This memo tracks a search over 13 crystals that contain tantalum. Target Young's modulus: 154.3 GPa, within 10.0 GPa. Runs use PET-OMat-S in UPET 0.3.1, one crystal at a time.

The candidates and their formation energy, as found in earlier calculations, are as follows.

```json
[
  {"candidate": "TaNb (P4/nmm)", "formation energy (eV/atom)": 0.0000},
  {"candidate": "TaPt5 (C2/m)", "formation energy (eV/atom)": -0.5478},
  {"candidate": "TaNiSi2 (I4/mmm)", "formation energy (eV/atom)": -0.1783},
  {"candidate": "Ta6Al7 (R-3m)", "formation energy (eV/atom)": -0.2493},
  {"candidate": "TaMoCN (Pmm2)", "formation energy (eV/atom)": -0.6899},
  {"candidate": "Ta4Si3Ge (Pmmm)", "formation energy (eV/atom)": -0.1661},
  {"candidate": "HfTa2C3 (C2/m)", "formation energy (eV/atom)": -0.7997},
  {"candidate": "TaNbC (P2_1/m)", "formation energy (eV/atom)": -0.5711},
  {"candidate": "Ti3TaSi4 (Pmm2)", "formation energy (eV/atom)": -0.4430},
  {"candidate": "ScTaC2 (R-3m)", "formation energy (eV/atom)": -0.7361},
  {"candidate": "Ta2NbCN2 (P3m1)", "formation energy (eV/atom)": -0.9200},
  {"candidate": "TaAl6W (Cmmm)", "formation energy (eV/atom)": -0.2276},
  {"candidate": "Ta2B (Pbcn)", "formation energy (eV/atom)": -0.3236}
]
```

In earlier results for crystals that contain tantalum, formation energy and Young's modulus mostly move in opposite directions. A higher formation energy points to a lower Young's modulus. The next candidate is picked on that basis. Run 1 is TaNb. The Young's modulus comes out at 44.2 GPa. Too low, so we look for a lower formation energy. TaNiSi2 has -0.1783 eV/atom. It gives 109.2 GPa. Linear estimate from the last two results: formation energy near -0.3020 eV/atom. Closest remaining candidate: Ta2B, at -0.3236 eV/atom. Result: 157.8 GPa. This crystal fits the target 154.3 GPa. The search ends here, after three runs.